### Searching films with (11-20) faces for a chosen electron affinity

We look for a crystal among 16 films with (11-20) faces whose electron affinity is 1.6 eV, within 0.1 eV. The electron affinity is calculated with PBE, using CP2K, for one candidate after the other. For the structure relaxation, PBEsol was used, which is not the method behind the values shown here.

For each candidate we already have the band gap from previous calculations:

```
candidate,crystal structure,film,band gap (eV)
BaLiBi(11-20),P-6m2,9.7 Å,0.2
ZnGeN2(11-20),P3m1,6.4 Å,0.5
AlInAsP(11-20),R3m,6.1 Å,0.5
SnPbSeS(11-20),P3m1,8.2 Å,0.7
In3AsP2(11-20),P3m1,4.2 Å,1.7
ZnCdNF(11-20),P3m1,6.8 Å,0.2
Ge4SnTe4Se(11-20),R3m,6.3 Å,0.4
MgScGaO4(11-20),R3m,8.2 Å,3.0
CdPbSeS(11-20),R3m,10.4 Å,1.5
CrCdTeS(11-20),P3m1,7.6 Å,0.2
Ga3SbAs2(11-20),P3m1,4.1 Å,1.3
Pb3TeSeS(11-20),P3m1,8.7 Å,1.1
Ga4C3(11-20),R-3m,8.4 Å,0.4
Sc3AlN4(11-20),R-3m,6.2 Å,1.1
CsKBr2(11-20),–,"7 Å, Cs at the surface",3.8
Ga5As3P2(11-20),R3m,7.9 Å,1.1
```

The choice of candidate is guided by earlier results for films with (11-20) faces, in which a larger band gap mostly came with a smaller electron affinity. First, we calculate Sc3AlN4(11-20). The result is 2.5 eV. Too high. The next choice is In3AsP2(11-20), with a larger band gap of 1.7 eV, and it yields 3.6 eV. Against the rule of thumb, In3AsP2(11-20) took us further from the target. The band gap is clearly not the only factor, so the search continues. Since the result is above the target, we look for a larger band gap. CsKBr2(11-20), at 3.8 eV, gives 1.6 eV. That is close enough to 1.6 eV, and the search among the crystals is complete.